For Ca2HN (P-3m1), the aim is a band gap of 1.60 eV, within 0.01 eV. The question is what shear strain between [11-20] and [1-100] gets there, and PBE calculations in VASP 6.6.1 answer it. The calculations can only be run at a fixed set of settings: 0, +1.5, +3 and +4.5 %.

The search opens at 0 %, with a result of 1.68 eV. With the first run at a limit of the range and its value too high, the remaining candidates all lie on one side. Trying +3 % next gives 1.60 eV. That is within the tolerance, so the search ends after two runs.